This section seeks the biaxial strain in the (001) plane at which TiTaN2 (P4/mmm) attains a volume per atom of 10.8 Å³, to within 0.1 Å³, using revPBE as implemented in GPAW 26.7.0. Calculations are available only at 0, +0.8, +1.6 and +2.4 %, so the answer can be given only in terms of these settings.

The first run, at +1.6 %, gives 10.6 Å³. It is established that stretching a crystal usually gives it more volume. As the value found up to this point is too low, the search continued at +2.4 %, where the calculation gave 10.8 Å³. This lies within the tolerance of the target, and the search therefore ends here.